### Crystals of space group Pmm2: selection by minimum direct gap

Among 13 crystals of space group Pmm2, one is sought whose minimum direct gap lies within 0.070 eV of 1.981 eV. The minimum direct gap is obtained candidate by candidate from r2SCAN+D3(BJ) calculations in VASP.

For each candidate, the volume per atom has already been calculated. The values are as follows.

<table>
<tr><th>candidate</th><th>volume per atom (Å³)</th></tr>
<tr><td>W2SeS3</td><td>18.623</td></tr>
<tr><td>WMo3Se2S6</td><td>18.553</td></tr>
<tr><td>Mg3AsP</td><td>22.312</td></tr>
<tr><td>GaBN2</td><td>11.826</td></tr>
<tr><td>AlB3PN3</td><td>11.364</td></tr>
<tr><td>InB3PN3</td><td>12.371</td></tr>
<tr><td>Al4B4PN7</td><td>12.156</td></tr>
<tr><td>Si3PbC4</td><td>11.833</td></tr>
<tr><td>ZnSn5O6</td><td>17.122</td></tr>
<tr><td>AlBN2</td><td>11.631</td></tr>
<tr><td>AlInSbAs</td><td>28.315</td></tr>
<tr><td>WMo3S8</td><td>17.890</td></tr>
<tr><td>GaB3PN3</td><td>11.722</td></tr>
</table>

Within crystals of space group Pmm2, earlier work shows that a smaller minimum direct gap is mostly found together with a larger volume per atom, and candidates are chosen accordingly. The search begins with InB3PN3, which gives 0.463 eV. The result falls short of the target. The next candidate is therefore AlB3PN3, whose volume per atom is smaller at 11.364 Å³, and it yields 1.911 eV. With the target of 1.981 eV met within the tolerance, the search ends here, after two runs, with this crystal.